Be (hcp): the pressure needed for a target Debye temperature

The aim is the pressure at which the Debye temperature of Be (hcp) comes to 1419 K, within 3 K. The runs use PET-OMAD-S in UPET. No setting other than 0, 1.5, 3, 4.5 and 6 GPa can be run.

Starting at 0 GPa, the value is 1370 K. Since the first run sat at the edge of the available settings and fell short of the target, the search can move in one direction only. 1.5 GPa comes next and yields 1391 K.

Drawing a straight line through the last two points puts the target near 3.5 GPa. At 3 GPa, the nearest available setting, the value is 1408 K. A straight line through the last two runs reaches the target at about 4.0 GPa. The nearest available setting, 4.5 GPa, gives 1420 K. The result lies close enough to 1419 K, within the tolerance, and the search is complete.

Each run mentioned above appears in the table below, earliest first.

| pressure (GPa) | elastic Debye temperature (K) |
|---|---|
| 0 | 1370 |
| 1.5 | 1391 |
| 3 | 1408 |
| 4.5 | 1420 |